Our aim was to locate the biaxial strain in the (100) plane at which HfTi3CN3 (Amm2) has a mean nearest-neighbour distance of 2.1504 Å, allowing a deviation of 0.0010 Å, and we did this through a series of vdW-DF-C09 calculations in SIESTA 5.4.2. Our runs are restricted to 0, +0.75, +1.5 and +2.25 %, which means any answer must come from among these points.

We began at 0 % and obtained 2.1335 Å. Since stretching a crystal usually moves its atoms apart, and the value found so far was too low, the search shifted to +0.75 %, where the result was 2.1421 Å. The last two runs, joined by a straight line, point to about +1.47 %. At +1.5 %, the nearest setting we could use, the calculation gave 2.1506 Å. Since this is within the tolerance, the search was complete.